Here the question is which of 12 crystals of space group C2 that contain oxygen reaches a Debye temperature of 231.31 K, within 20.00 K. The candidates are calculated with PBE in VASP 6.6.1, one at a time.

We begin with what is already known. Earlier calculations provide the volume per atom for every candidate, and these values are collected here.

```
candidate      volume per atom (Å³)
LiScBi2O7                    13.957
Mg2C2S3O3                    18.550
ScInGe2O7                    13.171
ScInSi2O7                    12.138
Si2CO6                       10.694
Si2GeO6                      13.654
Na2BiSbO4                    16.073
Mg2Se3C2O3                   20.565
Y2TaNbO8                     12.552
Ti2GeO6                      18.203
Na2AlInSi4O12                11.240
Si3SnO8                      16.381
```

In earlier results for crystals of space group C2 that contain oxygen, the volume per atom and the Debye temperature have mostly moved in opposite directions, so that a larger volume per atom usually means a lower Debye temperature. We follow this pattern when choosing the next candidate.

The search starts with Si3SnO8, which gives 365.49 K.

Too high. Mg2C2S3O3, with a larger volume per atom of 18.550 Å³, comes next. It yields 271.68 K.

A straight line through the last two results puts the target at a volume per atom of about 19.483 Å³. Of the remaining candidates, Mg2Se3C2O3 comes nearest, with 20.565 Å³, and gives 195.60 K.

After three runs, it is worth taking stock. The rule behind the search, together with the values computed so far, places the wanted volume per atom between 18.550 Å³ and 20.565 Å³. None of the candidates left to try has a value in that interval, so the search stops at this point. Of the crystals computed, Mg2Se3C2O3 came closest, at 195.60 K.